We have 8 crystals of space group Imm2 that contain tellurium. We want one whose band gap is 0.29 eV, give or take 0.06 eV. Candidates are calculated one by one with PBEsol in GPAW. The structures were relaxed beforehand with r2SCAN.

For each candidate we already have the mean atomic mass:

```
candidate  mean atomic mass (u)
ReSnTe2S2                   104
MgZnHgTe3                   112
Cd3TeSeS                     96
Cd4HgTe5                    129
Zn2BeTeS2                    55
MgCdHgTe3                   120
ZnHg2Te3                    142
GaInTeS2                     75
```

Earlier results for crystals of space group Imm2 that contain tellurium show a pattern. Those with a higher mean atomic mass mostly have a smaller band gap. This guides our choice.

First up is MgCdHgTe3, with a result of 0.53 eV.

The result is above the target. We move to Cd4HgTe5, with a higher mean atomic mass of 129 u. Its result is 0.27 eV.

That is the crystal we wanted. It took two runs.